Which of these 13 crystals that contain gallium reaches a mean nearest-neighbour distance of 2.2842 Å (within 0.0400 Å)? We check one candidate after another with PBEsol calculations in the unnamed code. Here are the candidates with their known mean atomic mass:

```
candidate           mean atomic mass (u)
ScAl3Ga2N6 (Cm)                    29.12
Ti3Ga (Cu3Au type)                 53.33
Al2Ga4Sb3P3 (Pm)                   65.92
Al2GaN3 (P6_3mc)                   27.62
LuGaO3 (R-3)                       58.54
SrGa2 (P6/mmm)                     75.69
Ga2CO (R3m)                        41.86
Ga5AsP3N (Imm2)                    53.05
Y2ScGaN4 (Pm)                      43.56
BaGa3Pt (I4mm)                    108.32
Ga5AsP4 (I-4)                      54.74
AlGa2BN4 (P3m1)                    29.16
Zr2GaC (P6_3/mmc)                  66.05
```

To choose among the candidates, we lean on earlier results for crystals that contain gallium. In those, a higher mean atomic mass mostly came with a larger mean nearest-neighbour distance.

Our first calculation is for Ti3Ga. The result is 2.8054 Å.

Too high, so the next candidate should have a lower mean atomic mass. We take Al2GaN3 (27.62 u) and get 1.9047 Å.

A straight line through the last two results puts the target at a mean atomic mass of about 38.45 u. Of the candidates left, Ga2CO comes nearest (41.86 u), and it gives 1.9645 Å.

Too low, so the next candidate should have a higher mean atomic mass. We take Ga5AsP3N (53.05 u) and get 2.2666 Å.

This crystal meets the target of 2.2842 Å within the tolerance, and the search ends.